Among 10 crystals that contain sodium, we searched for one with a band gap of 0.7 eV to within 0.1 eV. Each candidate was calculated in turn with r2SCAN+rVV10 as implemented in the unnamed code. The calculations used structures that had previously been relaxed with r2SCAN.

Each candidate is listed below with its known mean atomic mass.

```
candidate         mean atomic mass (u)
Na3CrCl6 (P-31c)                 33.37
NaFe4Sb12 (Im-3)                100.44
NaNi4Sb12 (Im-3)                101.11
NaSb (P2_1/c)                    72.38
NaCrS2 (R-3m)                    34.78
Na3CrBr6 (P-31c)                 60.04
NaMnPO4 (Pnma)                   24.70
Na4CuPdF8 (P-1)                  29.57
Na2CoSnO4 (C2/m)                 35.95
NaCo4Sb12 (Im-3)                101.17
```

The search is guided by a trend seen in earlier results for crystals that contain sodium. In these, a higher mean atomic mass is mostly accompanied by a smaller band gap.

We started with Na3CrCl6, which gave 2.8 eV.

Since the value was above the target, we chose a crystal with a higher mean atomic mass. The choice was NaFe4Sb12, at 100.44 u, which gave 0.0 eV.

To raise the result, the next candidate needed a lower mean atomic mass. NaSb, with 72.38 u, gave 0.7 eV.

After three runs, NaSb gave 0.7 eV, which meets the target of 0.7 eV.